Suppose we need the density of Pb3SeS2 (I4/mmm) to be 7.099 g/cm³, within 0.100 g/cm³. Calculations with MACE-MPA-0 in MACE 0.3.16 tell us which share of Pb replaced by Sn achieves this. Calculations are available only at the following settings: 0, 16.7, 66.7 and 100 %.

The first run, at 100 %, gives 5.304 g/cm³. The opening run was placed at the edge of the range of settings. Its result fell short of the target, which leaves only the settings on one side to explore. Moving to 66.7 % gives 6.073 g/cm³. A straight line through the last two runs reaches the target at about 22 %. The nearest available setting is 16.7 %, which gives 7.150 g/cm³. With that, the target is met within the tolerance, and the search ends.